Target for this series: a lattice parameter a of 6.4129 Å for ZrHfSi2O8 (I-4m2), within 0.0090 Å, by adjusting the pressure. Calculations are done with WC in SIESTA 5.4.2. No settings other than 0, 5, 10, 15 and 20 GPa could be computed in this series.

The initial run at 0 GPa returned 6.5889 Å. Given that pressure usually shortens the lattice parameters, a value that is too high indicates on which side the next setting should lie. Accordingly, 10 GPa was chosen and gave 6.4919 Å. A linear estimate from the last two results places the target near 18.1 GPa. The run at 20 GPa, the closest setting available, gave 6.4132 Å. The target is thus met within the tolerance, and the search concludes.

The following table lists the runs in the order of their execution.

| pressure (GPa) | a (Å) |
|---|---|
| 0 | 6.5889 |
| 10 | 6.4919 |
| 20 | 6.4132 |